We seek the biaxial strain in the (001) plane at which SrO (rock salt) attains a strain normal to the plane of 0.9 %, within 0.1 %, using PBEsol calculations in the unnamed plane-wave code. Calculations are, however, available only at -1.6, -0.8, +0.8 and +1.6 %, so the answer must be drawn from these settings alone.

The calculation at -0.8 % returns 0.4 %. Because a crystal that is stretched in a plane usually gets thinner across it, a value that is too low indicates which side of the range to explore. The next run, at -1.6 %, yields 0.9 %. As this is within the tolerance of the target, the search is complete, having required two runs in all.